Candidates among crystals of space group P1 for a wanted transverse speed of sound

Here is how I searched 11 crystals of space group P1 for a transverse speed of sound of 2.29 km/s, within 0.10 km/s. The runs used MACE-MPA-0 in MACE, one candidate at a time. Below is what earlier calculations give for the mean nearest-neighbour distance of each candidate.

| candidate | mean nearest-neighbour distance (Å) |
|---|---|
| Si22SnC | 2.284 |
| HfSnSe2S2 | 2.611 |
| Sc2Al4GaInO12 | 1.839 |
| Ta4Nb2C2N | 2.174 |
| Co2Ni2SiGe3 | 2.326 |
| La8Se3S5O4 | 2.616 |
| YSc2AlN4 | 2.114 |
| Rb3KSn2I12 | 3.100 |
| Mg3ZnCd4O8 | 2.051 |
| Zn4SiGe3N8 | 1.888 |
| Si3GeN4O2 | 1.691 |

Earlier results for crystals of space group P1 show that those with a larger mean nearest-neighbour distance mostly have a lower transverse speed of sound. I used that to pick the next candidate. The first run was for Si22SnC. It gave a transverse speed of sound of 4.14 km/s. The value was too high, so the next candidate needed a larger mean nearest-neighbour distance. La8Se3S5O4 has 2.616 Å. Its result was 2.33 km/s. That matches 2.29 km/s within the tolerance. This is the one. It took two runs.